Search among crystals that contain selenium for a target minimum direct gap

The question is which of 12 crystals that contain selenium has a minimum direct gap of 2.79 eV, within 0.10 eV. The minimum direct gap is calculated with HSE06@PBE in GPAW, one candidate at a time. Structures were not relaxed in this step. They had been relaxed beforehand with PBEsol.

The table lists the known mean atomic mass of each candidate.

| candidate | structure | mean atomic mass (u) |
|---|---|---|
| MgHgSe2 | R3m | 95.7 |
| CdSe | wurtzite | 95.7 |
| PtSn3SeS7 | R3m | 71.2 |
| MgGa2Se2S2 | C2 | 55.1 |
| NbTl3Se2S2 | Fmm2 | 116.0 |
| Ge2PbTe2Se | P3m1 | 114.4 |
| GeSnSeS | Pmc2_1 | 75.6 |
| NaLiBi2Se4 | P4mm | 95.5 |
| Be4TeSe3 | P-43m | 50.1 |
| MgZnSeS | R3m | 50.2 |
| K2SeBr6 | Fm-3m | 70.7 |
| BeSe | zinc blende | 44.0 |

For crystals that contain selenium, earlier results link the mean atomic mass to the minimum direct gap. A higher mean atomic mass mostly means a smaller minimum direct gap. Candidates are chosen accordingly. The first candidate is Ge2PbTe2Se. Its minimum direct gap comes out as 0.80 eV. The result falls short. The search moves to a lower mean atomic mass. The candidate is GeSnSeS, at 75.6 u. The result is 1.37 eV. The last result is too low. A crystal with a lower mean atomic mass is next. This is Be4TeSe3, with a mean atomic mass of 50.1 u. It gives 2.80 eV. This crystal is the one sought. The search ends after three runs.